The task here is to find the biaxial strain in the (0001) plane that brings the density of HgSe (P3_221) to 8.83 g/cm³, with a tolerance of 0.01 g/cm³. The answer comes from calculations with PBE+D3(BJ) using the unnamed code. Calculations are available only at the following settings: 0, +0.75, +1.5 and +2.25 %.

The first run, at 0 %, gives 8.98 g/cm³. The value so far is too high. Since stretching a crystal usually lowers its density, the next setting should lie on the side this indicates, so we try +0.75 %. It gives 8.91 g/cm³. A straight line through the last two runs reaches the target at about +1.61 %. The nearest available setting is +1.5 %, which gives 8.83 g/cm³. With 8.83 g/cm³ at +1.5 %, the target of 8.83 g/cm³ is reached, after three runs in all.

The table below lists all of these runs in the order in which they were made.

```
strain (%)  density (g/cm³)
0                      8.98
0.75                   8.91
1.5                    8.83
```